Among 12 indium-doped crystals that contain nitrogen, one is sought whose change in volume per atom is 3.955 % within 0.200 %. Calculations with MACE-MPA-0 in MACE 0.3.16 are run on one candidate after another. We have the distance to the site's neighbours for all candidates from earlier calculations. They are listed here.

| candidate | crystal structure | defect | mean distance to neighbours (Å) |
|---|---|---|---|
| MgCN2 | P6_3/mmc | In-doped, cell of 72 atoms | 2.28 |
| Si2PbN4 | I-42d | In-doped, cell of 28 atoms | 2.15 |
| Sc4GaN5 | R-3m | In-doped, cell of 40 atoms | 2.26 |
| Sc2GaN3 | P-3m1 | In-doped, cell of 24 atoms | 2.29 |
| Mg2SiSnN4 | I-4 | In-doped, cell of 32 atoms | 2.14 |
| Si3Ge3N8 | P-6 | In-doped, cell of 28 atoms | 2.06 |
| KMgScN2 | P-4m2 | In-doped, cell of 40 atoms | 2.22 |
| Ge2SiN4 | Cc | In-doped, cell of 28 atoms | 2.13 |
| ZnSiN2 | Pna2_1 | In-doped, cell of 32 atoms | 2.10 |
| Ca2NiN2 | I4/mmm | In-doped, cell of 30 atoms | 2.01 |
| Si2GeN4 | P2_1/m | In-doped, cell of 28 atoms | 2.05 |
| Sc2AlGaN4 | I-4 | In-doped, cell of 32 atoms | 2.18 |

The choice is guided by earlier results for indium-doped crystals that contain nitrogen. There, crystals with a larger distance to the site's neighbours mostly had a smaller change in volume per atom.

The first candidate is In-doped Sc2GaN3. Its change in volume per atom comes out at 0.966 %.

That is below the target. A crystal with a smaller distance to the site's neighbours should help, so In-doped Mg2SiSnN4 (2.14 Å) is next, giving 3.934 %.

That fits the target of 3.955 %. The crystal is found after two runs.